# Biaxial strain in the (111) plane as a control on the volume per atom of Ca3SbN (Pm-3m)

This exercise finds the biaxial strain in the (111) plane giving Ca3SbN (Pm-3m) a volume per atom of 21.11 Å³, within 0.05 Å³. All runs are PET-OMAD-S calculations in UPET 0.3.1. The calculations can be set up for the following settings and no others: -3, -2, -1 and 0 %.

We start at 0 % and obtain 22.14 Å³. So far the result is too high. We know that stretching a crystal usually gives it more volume. This points to −2 % as the next setting, which gives 21.43 Å³. Fitting a straight line to the last two results puts the target near −2.9 %. The run at −3 %, the nearest setting, gives 21.08 Å³. The value is close enough to the target, so the search ends after three runs.